Finding a target effective electron mass among crystals that contain antimony

The task is to find, among 11 crystals that contain antimony, one with an effective electron mass of 0.433 mₑ, within 0.010 mₑ. Candidates are calculated one by one with PBE+D3(BJ) in GPAW. Before these calculations, the structures were relaxed with PBE. Each candidate has a known band gap from earlier work. The values are these:

| candidate | structure | band gap (eV) |
|---|---|---|
| Al2SbAs | Pmc2_1 | 0.9 |
| LiSbO3 | R-3 | 2.9 |
| AlInSbP | Cm | 0.4 |
| Li2BiSbO6 | R3 | 1.7 |
| Al2B3Sb5 | C2 | 0.7 |
| Ga8SbP7 | Cm | 0.5 |
| Al2SbAs | Pca2_1 | 1.2 |
| CdSb2 | Pna2_1 | 0.6 |
| Al6SbAs3P2 | Cm | 1.3 |
| Sr6BiSbN2 | Fm-3m | 0.3 |
| AlSb | wurtzite | 1.0 |

Among crystals that contain antimony, earlier results link the two properties. When the band gap is larger, the effective electron mass is mostly larger. The choice follows this. The search begins with Al2SbAs (Pmc2_1), whose effective electron mass is 0.126 mₑ. Since the result is too low, the next candidate has a larger band gap. This is LiSbO3, with 2.9 eV. Its result: 0.438 mₑ. The result is within the tolerance. The search ends with this crystal.